The task is to find the share of Pt replaced by Au at which Pt (fcc) has a mean nearest-neighbour distance of 2.77 Å, within 0.01 Å. I use PBEsol in Quantum ESPRESSO for the calculations. You can choose among 0, 25, 50, 75 and 100 %, since these are the settings at which runs can be done.

Starting at 100 %, I obtain 2.89 Å. Because the first setting was already the last one available in its direction, a value that is too high leaves me with one side to search. I pick 50 % and obtain 2.80 Å. A straight line through the last two runs reaches the target at about 33 %. The nearest setting available is 25 %, and it gives 2.79 Å. Still not far enough, although the direction is right. The run at 0 % gives 2.77 Å. This meets the target of 2.77 Å within the tolerance, and the search stops.